### Finding the thickness of a film with (100) faces at which AlGa2As3 (I-4m2) has a desired ionisation energy

Calculations with PBE in VASP were used to locate the thickness of a film with (100) faces at which the ionisation energy of AlGa2As3 (I-4m2) came to 5.04 eV, within 0.02 eV. Only the settings 4.1, 6.1, 8.1 and 10.2 Å were available for the calculations.

We started at 8.1 Å and obtained 5.09 eV. As the value lay above the target and its dependence on the setting was not yet known, a second point at 4.1 Å was calculated. It gave 5.36 eV. Reversing the direction of the last step, a run at 10.2 Å gave 5.05 eV. The target of 5.04 eV was thus met within the tolerance, and no further runs were made.